### Target work function for NbC (rock salt), varying the thickness of a film with (001) faces

For NbC (rock salt), the thickness of a film with (001) faces is varied until the work function is 3.74 eV within 0.02 eV. Each run is an LDA calculation in GPAW 26.7.0. These calculations use structures previously relaxed with PBEsol. Calculations are available at 4.4, 6.7, 8.9 and 11.1 Å and at no other settings.

The first run, at 11.1 Å, gives 4.03 eV. 6.7 Å comes next, because the first run, made at an extreme setting, gave too high a value and left settings on one side only. Result: 3.86 eV.

The last step went the right way but not far enough, so the next run is at 4.4 Å, further on. It gives 3.73 eV. The search ends with this run, as the result lies within the tolerance.

Table of these runs, chronological:

| thickness (Å) | work function (eV) |
|---|---|
| 11.1 | 4.03 |
| 6.7 | 3.86 |
| 4.4 | 3.73 |